### Candidates among crystals that contain iron for a chosen formation energy

Among 14 crystals that contain iron, one with a formation energy of -0.430 eV/atom (tolerance 0.030 eV/atom) is sought. The formation energy is calculated candidate by candidate using SevenNet-l3i5 in SevenNet 0.13.0. The table below gives the known mean atomic mass of every candidate.

```
candidate,mean atomic mass (u)
Fe6Co5Pd (Pmmm),61.3
FePb2 (I4/mcm),156.7
FeW3 (Fm-3m),151.8
VFeNi3Pd3 (P-4m2),75.3
FeCoNi (P2/m),57.8
FeNiPt2 (P2/m),126.2
TiFe2 (P6_3/mmc),53.2
FeSnPb (Ima2),127.3
MnFe (CsCl type),55.4
Fe3Ni5B4 (Pm),42.0
FeNiW4B4 (C2/m),89.3
Sr2FeH6 (Fm-3m),26.3
FeRu2Sn (Heusler),94.2
FeB (Cmcm),33.3
```

Earlier results for crystals that contain iron show that those with a higher mean atomic mass mostly have a higher formation energy, which guides the choice of candidate. Starting with FeW3, the result is 0.164 eV/atom. This is too high, so a crystal with a lower mean atomic mass is tried next: TiFe2, whose mean atomic mass is 53.2 u. It gives -0.335 eV/atom. A linear estimate from the last two results points to a mean atomic mass of roughly 34.4 u. The closest remaining candidate is FeB, at 33.3 u, which gives -0.420 eV/atom. That matches the target of -0.430 eV/atom, and the search stops after three runs.